For LiNbSO (Pmm2), the Fermi velocity should reach 2.735 ×10⁵ m/s, give or take 0.008 ×10⁵ m/s. The setting varied is the strain along [100] under uniaxial stress, and each run uses PBE in SIESTA. Runs are available only at the following settings: -2.4, -1.6, -0.8 and 0 %.

A first run at 0 % yields 2.887 ×10⁵ m/s. Since the first value, taken at one end of the available settings, was too high, the remaining candidates all lie on a single side. Next comes −0.8 %, and it gives 2.833 ×10⁵ m/s. From a straight line through the two latest results, the target should be reached at roughly −2.25 %. At −2.4 %, the nearest setting available, the result is 2.731 ×10⁵ m/s. This is close enough to 2.735 ×10⁵ m/s, so no further runs are needed.